### Locating a target mean nearest-neighbour distance among crystals that contain lead

Calculations with PBE in VASP, one candidate at a time, are to find which of 15 crystals that contain lead has a mean nearest-neighbour distance of 2.2625 Å within 0.0400 Å.

The table gives the known mean atomic mass of each candidate.

```
candidate             mean atomic mass (u)
SrZrTiPbO6 (Pm)                      52.99
ZnPbTeSe (P3m1)                     119.79
Zr2HfSnPb4O12 (I4mm)                 75.02
SnPbTeS (Pmmn)                      121.39
BaTi3Pb2O9 (P3m1)                    55.95
Zn2PbN2 (P-3m1)                      73.19
PtPb (NiAs type)                    201.14
MgPb2SeS2 (P-3m1)                    96.97
Sr3Zr2PbO9 (P4/mmm)                  53.10
Pt4PbBi2Sb (Pmm2)                   190.91
CuPb4Se4S4 (R3m)                    102.81
Sn2Pb2P2BrCl (P2/m)                 103.64
SnPbSe2 (R-3m)                      120.96
SnPb (I-4m2)                        162.95
NbSnPb2O6 (Pmm2)                     72.20
```

Since earlier results for crystals that contain lead mostly pair a higher mean atomic mass with a larger mean nearest-neighbour distance, the search is steered accordingly.

For BaTi3Pb2O9, the first candidate, the mean nearest-neighbour distance comes out as 2.0216 Å. Since the result is too low, Zn2PbN2 is taken next, with its higher mean atomic mass of 73.19 u. It gives 2.2394 Å. This is the crystal in question, and no further candidates need be examined.